Here we look for a crystal with a Young's modulus of 175.0 GPa, within 6.0 GPa, among 8 crystals with the rock-salt structure. One candidate at a time is calculated with PBE using VASP. Since the mean nearest-neighbour distance of each candidate was calculated earlier, we can list it right away:

```
candidate  mean nearest-neighbour distance (Å)
LaN                                      2.653
FeSe                                     2.578
TlI                                      3.563
NdS                                      2.891
PrN                                      2.535
TiGe                                     2.597
LaP                                      3.025
TlCl                                     3.263
```

Earlier results for crystals with the rock-salt structure show that those with a larger mean nearest-neighbour distance mostly have a lower Young's modulus. We can use this to guide the choice. To start, we calculate TlCl and obtain 18.5 GPa. That falls short, so the next candidate is PrN, with a smaller mean nearest-neighbour distance of 2.535 Å. Its result is 174.4 GPa. That value is close enough to the target of 175.0 GPa, and this crystal is the one the search was after. It took two runs.